**Searching among crystals with the antifluorite structure for a target entropy at 298 K**

The task is to find, among 9 crystals with the antifluorite structure, a crystal with an entropy at 298 K of 26 J/(K·mol of atoms), within 1 J/(K·mol of atoms). Candidates are calculated one after another with PET-OMAD-S in UPET.

The mean nearest-neighbour distance of each candidate is known from earlier calculations and is listed in the following table.

| candidate | mean nearest-neighbour distance (Å) |
|---|---|
| Al2Cu | 2.480 |
| Ir2P | 2.397 |
| Rb2Te | 3.650 |
| Al2Au | 2.600 |
| Al2Pt | 2.553 |
| Be2C | 1.868 |
| Na2Se | 2.937 |
| Na2O | 2.399 |
| Pd2Si | 2.447 |

Since earlier results for crystals with the antifluorite structure show that a larger mean nearest-neighbour distance mostly comes with a higher entropy at 298 K, the candidates are chosen with this in mind.

The first candidate is Na2Se, and its entropy at 298 K comes out as 38 J/(K·mol of atoms). The result exceeds the target. The next candidate therefore has a smaller mean nearest-neighbour distance: Al2Cu (2.480 Å), which gives 26 J/(K·mol of atoms). The result falls within the tolerance, and the search among the crystals stops here after two runs.